The task: find, among 14 crystals of space group P4/mmm that contain selenium, a crystal whose density equals 5.387 g/cm³ to within 0.200 g/cm³. PET-OMAD-S calculations in UPET handle one candidate at a time.

For each candidate, the mean atomic mass is already known:

| candidate | mean atomic mass (u) |
|---|---|
| Mg2SeS | 40 |
| GeSn3Se4 | 93 |
| ZnSnSe2 | 86 |
| HgSnSe2 | 119 |
| MgHgTeSe | 108 |
| AgSe3 | 86 |
| GaAgTeSe | 96 |
| CdSnSe2 | 97 |
| Cd3SnSe4 | 96 |
| Sn2Pb2TeSe3 | 127 |
| Sr6SeCN2 | 64 |
| NaGaTeSe | 75 |
| SrLi4Se2Br2 | 48 |
| Zn4Se3S | 66 |

Earlier results for crystals of space group P4/mmm that contain selenium show that those with a higher mean atomic mass mostly have a higher density. We use this to guide the choice.

The search begins with Sr6SeCN2 and obtains 4.366 g/cm³. Since the value is too low, we choose ZnSnSe2, with a higher mean atomic mass of 86 u, and obtain 6.351 g/cm³. A straight line through the last two results places the target at a mean atomic mass of about 75 u. Among the remaining candidates, NaGaTeSe comes nearest, with 75 u, and gives 5.273 g/cm³. This meets the target 5.387 g/cm³, so this crystal is the one we look for. The search ends after three runs.